Which of the crystals that contain indium has the wanted minimum direct gap?

The search covers 11 crystals that contain indium, looking for a minimum direct gap of 1.112 eV within 0.050 eV. I calculated the minimum direct gap for one candidate at a time, with LDA in FLEUR MaX-R8.1. The crystal structures themselves had been relaxed beforehand with a different method, PBEsol. The mean atomic mass of every candidate was known beforehand. Here it is:

```
candidate          mean atomic mass (u)
ScInO3 (P6_3/mmc)                    42
ScAlIn2N4 (Cmmm)                     45
InCl (Cmcm)                          75
AlInAsP (P3m1)                       62
Al3InN4 (C2/m)                       31
Al2InN3 (I-4m2)                      35
GaInO3 (P6_3/mmc)                    47
YGaInN3 (P3m1)                       53
Al2GaInN4 (Pm)                       37
AlInAs2 (P-4m2)                      73
ScAl2InN4 (P3m1)                     34
```

A helpful pattern from earlier work on crystals that contain indium is that those with a higher mean atomic mass mostly have a smaller minimum direct gap. We can use that to decide which candidate to try.

I started with ScInO3, which gives 2.282 eV. The result is above the target. I therefore moved to a crystal with a higher mean atomic mass, namely InCl (75 u), which gives 1.078 eV. This crystal is the answer, since its result is within the tolerance of the target.